The aim is to find the pressure that brings the lattice parameter a of Ga2AsP (R3m) to 3.9144 Å within 0.0020 Å. We calculate this with PBEsol in VASP. We compute this quantity only at 0, 0.5, 1, 1.5 and 2 GPa.

A first calculation at 0 GPa gives 3.9222 Å.

The value so far is too high. Since pressure usually shortens the lattice parameters, the next run uses 0.5 GPa, which gives 3.9139 Å. This result lies within the tolerance, and the search ends.